Using PBE0@PBE in GPAW 26.7.0, we calculate the minimum direct gap of 10 crystals that contain antimony one at a time until one reaches 4.3 eV, within 0.1 eV. The geometries were taken from an earlier relaxation with PBE, a method different from the one used here. For each candidate, the mean atomic mass is known in advance, as the following table shows.

```
candidate   structure  mean atomic mass (u)
Li3Zn2SbO6       C2/m                    31
Al2GaInSb4      P-4m2                    91
Cd2Sb2O7        Fd-3m                    53
TaSbO5           Cmmm                    55
Li16Sb2N8O        R-3                    18
BaMg2Sb2        P-3m1                    86
Ba2LaSbO6         R-3                    63
LuSbN2F2        P-4m2                    60
Sr2InSbN4        C2/m                    58
InAlSb2          P3m1                    96
```

Earlier results for crystals that contain antimony show that those with a higher mean atomic mass mostly have a smaller minimum direct gap, and we use this to guide the choice of the next candidate.

We start with TaSbO5 and obtain a minimum direct gap of 2.6 eV.

Since the result is below the target, we turn to a crystal with a lower mean atomic mass, namely Li16Sb2N8O (18 u). It gives 4.2 eV.

This crystal satisfies the target of 4.3 eV, which ends the search.